Finding the pressure that gives Nb2SiC (Pmmn) the wanted volume per atom

For Nb2SiC (Pmmn), I'm looking for the pressure that gives a volume per atom of 14.0 Å³ ± 0.1 Å³, using PBE in VASP 6.6.1. The runs are limited to the following settings: 0, 4, 8, 12 and 16 GPa.

Starting point 16 GPa, result 13.3 Å³. Pressure lowers the volume per atom. Given that the value is too low, 12 GPa is the sensible next setting, and it gives 13.5 Å³. Right direction, not far enough yet. Going on to 8 GPa gives 13.7 Å³.

The value is closer but not there yet, so 0 GPa is next. It gives 14.3 Å³. A straight line through the last two runs reaches the target at about 4.0 GPa. The nearest available setting is 4 GPa, which gives 14.0 Å³. Good enough. The search ends here, after five runs in total.